The aim is to find which of 10 crystals of four elements has a volume per atom of 33.35 Å³ to within 0.80 Å³. Candidates are taken one at a time and calculated with PET-OMat-S in UPET 0.3.1. The table below lists the mean atomic mass of each candidate, which is already known.

| candidate | structure | mean atomic mass (u) |
|---|---|---|
| BaFeCuAs2 | I-4m2 | 81 |
| Ta2VMoO8 | Cm | 53 |
| Cs2NaSbCl6 | Fm-3m | 62 |
| Sr2GaBiO6 | Fm-3m | 55 |
| TiMoSi2Ge2 | C2 | 58 |
| BaYFe2O5 | P4/mmm | 46 |
| HfTi2CN2 | P-3m1 | 52 |
| NiCu3Pt2Ir3 | P31m | 135 |
| TaVMoO8 | P1 | 41 |
| SnPb4Te4Se | R3m | 154 |

Among crystals of four elements, a higher mean atomic mass mostly goes with a larger volume per atom, according to earlier results. This guided which candidate to try next.

Our first candidate, Sr2GaBiO6, gives a volume per atom of 13.74 Å³. Since the value is too low, the next choice is SnPb4Te4Se, with a higher mean atomic mass of 154 u. Its result is 33.93 Å³. Since this crystal meets the target, we stop here.